Which of 12 crystals that contain lanthanum has a band gap of 2.29 eV, within 0.10 eV? We calculate the band gap with PBEsol in CP2K, one candidate at a time.

From earlier calculations we already know the volume per atom of every candidate. Here they are:

```
candidate  structure  volume per atom (Å³)
KLaZrTiO6        I-4                  12.8
NaLaZr2O6      I-42m                  13.5
NaLaHf2O6      Fm-3m                  13.3
LaTaO4         I-4m2                  16.0
La2HS2F        P-6m2                  18.4
LaLuSe3         C2/m                  27.6
LaSF          P4/nmm                  18.7
LaScO3         P-6m2                  18.5
LaY2Sc3O9         Cm                  12.8
KLaZr2O6        Pmm2                  14.1
LaFeAsO       P4/nmm                  16.9
La3YN          Pm-3m                  28.1
```

We pick candidates with one trend in mind. In earlier results for crystals that contain lanthanum, a larger volume per atom mostly came with a smaller band gap.

Starting with NaLaZr2O6, we get a band gap of 3.65 eV.

Too high. Next is LaSF, whose volume per atom is larger, at 18.7 Å³. Its result is 1.21 eV.

A straight line through the last two results puts the target at a volume per atom of about 16.4 Å³. Of the remaining candidates, LaTaO4 (16.0 Å³) comes nearest, and it gives 2.27 eV.

This is within the tolerance, so this crystal is the one we were looking for.